The task is to find the number of layers at which InSe (C2/m) has an electron affinity of 3.90 eV, within 0.02 eV, using HSE06@PBE in GPAW. All structures come from an earlier relaxation with PBE+D3(BJ). Calculations are available only at the following settings: 1, 2, 3 and 4 layers.

The run at 2 layers comes first and gives 3.74 eV.

This is too low, and one run does not show which way to go. A second run at 1 layer gives 3.44 eV.

Since the last step went in the wrong direction, the search turns to 4 layers, which gives 3.95 eV.

With the target between the values at 2 layers and 4 layers, the search moves to 3 layers, which gives 3.89 eV.

The result meets the target of 3.90 eV within the tolerance, so no further run is needed. The search took four runs.